Which of the crystals that contain selenium has the wanted effective hole mass

Among 10 crystals that contain selenium, I looked for one with an effective hole mass of 0.307 mₑ, give or take 0.020 mₑ. Each candidate was calculated separately with PBEsol in Quantum ESPRESSO 7.5. From earlier calculations we already know the minimum direct gap of every candidate:

| candidate | structure | minimum direct gap (eV) |
|---|---|---|
| CdHgSnSe2S2 | C2 | 0.7 |
| HgGeSe2 | Pmn2_1 | 0.5 |
| RbLaSe2 | R-3m | 2.5 |
| Mg3Be2Se4S | I-4m2 | 2.6 |
| MgCd3Se2S2 | R3m | 0.8 |
| Mg2ZnCdSe4 | Pm | 1.3 |
| AlGaSe3 | Cm | 0.9 |
| MgZnSeS | Pmm2 | 2.0 |
| Li2AgPSe4 | I-42m | 1.5 |
| Mg2SeS | P4/mmm | 2.2 |

For crystals that contain selenium, earlier results suggest that those with a larger minimum direct gap mostly have a larger effective hole mass too. That helps narrow down which candidate to try.

First up: MgZnSeS, with an effective hole mass of 0.426 mₑ.

Too high. Moving to a smaller minimum direct gap, the next candidate is Li2AgPSe4 (1.5 eV), which gives 0.961 mₑ.

Li2AgPSe4 went in the opposite direction to what the minimum direct gap suggested, so the minimum direct gap is only a rough guide. Since the result is above the target, I picked a crystal with a smaller minimum direct gap, HgGeSe2 with 0.5 eV, and got 0.310 mₑ.

It's within the tolerance, so this is the one. Total: three runs.